For Al3Ni (Pmmm), we searched for the biaxial strain in the (001) plane that brings the density to 4.249 g/cm³, allowing a deviation of 0.006 g/cm³, using PET-OMAD-S as implemented in UPET 0.3.1. Runs are available at -1.6, -0.8, 0, +0.8 and +1.6 % and at no other settings.

The first run, at +0.8 %, gives 4.177 g/cm³. The value so far is too low. Since stretching a crystal usually lowers its density, the next run moved to -0.8 %, which gave 4.246 g/cm³. This is close enough to 4.249 g/cm³ to satisfy the tolerance, and the search stops at this point.